**Which of the crystals of space group P4mm has the wanted density**

We search 13 crystals of space group P4mm for a density of 7.216 g/cm³, allowing 0.100 g/cm³. The candidates are calculated one after another with LDA, using CP2K 2026.2. The following table gives the known mean atomic mass for each candidate.

\begin{tabular}{lr}
\hline
candidate & mean atomic mass (u) \\
\hline
Zn3Sn5O8 & 57.4 \\
AlSbO3 & 39.3 \\
Cd3SnTe2Se2 & 108.6 \\
MgSn5O6 & 59.5 \\
ZrPbS2F2 & 66.8 \\
MgSnO2 & 43.8 \\
ZnGeO2 & 42.5 \\
AlCuO2 & 30.6 \\
ZnCu3O4 & 40.0 \\
Na2Mg2CS & 23.1 \\
GaCuO2 & 41.3 \\
ScBiO3 & 60.4 \\
CuSbBr2F2 & 63.9 \\
\hline
\end{tabular}

The choice is guided by earlier results for crystals of space group P4mm, in which a higher mean atomic mass mostly comes with a higher density.

1. First, ZnCu3O4 is calculated. The result is 5.986 g/cm³.
2. This is too low, so the next candidate should have a higher mean atomic mass: ScBiO3, with 60.4 u. It gives 7.248 g/cm³.

The search is therefore complete after two runs, and this crystal is the answer.